Which of 9 crystals that contain tantalum has a mean nearest-neighbour distance of 2.21 Å, within 0.02 Å? We calculate the mean nearest-neighbour distance for one candidate at a time with LAK in VASP.

Each candidate's mean atomic mass is already available. The table lists it.

```
candidate          mean atomic mass (u)
Ba2ScTaO6 (Fm-3m)                 59.66
Ta3AlC4 (Cmmm)                    77.23
K2TaNbO6 (P4/mmm)                 44.80
HfTa2MoC4 (R3m)                   85.55
Ta2VMo3 (P4/mmm)                 116.78
TiTa2Co9 (P4/mmm)                 78.35
TiTaB4 (P6/mmm)                   45.34
ScTa5 (P-62m)                    158.28
TaSi2 (I4/mmm)                    79.04
```

The search is guided by earlier results for crystals that contain tantalum: where the mean atomic mass is higher, the mean nearest-neighbour distance is mostly larger too. For K2TaNbO6, the first candidate, the calculation gives 2.17 Å. Since the value is below the target, the next choice is TiTaB4, whose mean atomic mass is higher at 45.34 u. The result is 1.99 Å. The result for TiTaB4 moved away from the target, against the rule of thumb. The mean atomic mass is therefore not all that counts, and the search goes on. Since the value is below the target, the next choice is Ta3AlC4, whose mean atomic mass is higher at 77.23 u. The result is 2.20 Å. This crystal is the one that was looked for, and the search ends.